The target is a transverse speed of sound of 2.684 km/s, within 0.100 km/s. The candidates are 9 crystals of space group R3. They are calculated one after the other with PET-OMat-S in UPET. Already known for all candidates is the mean atomic mass, listed here:

```
candidate   mean atomic mass (u)
Ni3SeO6                       35
Ru4SiPb3                     132
Ca3Si5Ge                      37
Zr3Sn3N8                      53
Ta3Co3RuGe                   112
Fe3TeO6                       39
ScAlFe2O6                     28
Si3Ge3N8                      30
FeRe3Si4                      91
```

Earlier results for crystals of space group R3 show that a higher mean atomic mass mostly goes with a lower transverse speed of sound. This guides the choice among these candidates.

Si3Ge3N8 is calculated first and gives 5.146 km/s. This is too high. The next candidate should have a higher mean atomic mass. Ta3Co3RuGe, at 112 u, gives 1.664 km/s. A straight line through the last two results puts the target at a mean atomic mass of about 88 u. Of the remaining candidates, FeRe3Si4 comes nearest, at 91 u. It gives 2.896 km/s. The search ends without a match. The results so far and the search rule place the wanted mean atomic mass between 91 u and 112 u. None of the untried candidates falls in that range. The closest result was 2.896 km/s, for FeRe3Si4.